Which biaxial strain in the (001) plane brings the density of BaSnO2 (P4mm) to its target value

Using PBE in VASP, we searched for the biaxial strain in the (001) plane that brings the density of BaSnO2 (P4mm) to 6.108 g/cm³, with a tolerance of 0.006 g/cm³. Our runs are restricted to -2.25, -1.5, -0.75 and 0 %, which means any answer must come from among these points.

The search opened with a run at -1.5 %, which gave 6.092 g/cm³. Since the value was below the target and one run alone gave no indication of direction, we tried -0.75 % next and obtained 6.120 g/cm³. The search ended without a setting that meets the tolerance. The target of 6.108 g/cm³ lies between the results for the neighbouring settings -1.5 % and -0.75 %, but neither comes close enough, and the nearer of the two is -0.75 % with 6.120 g/cm³. A straight line between the two results reaches the target at about -1.07 %.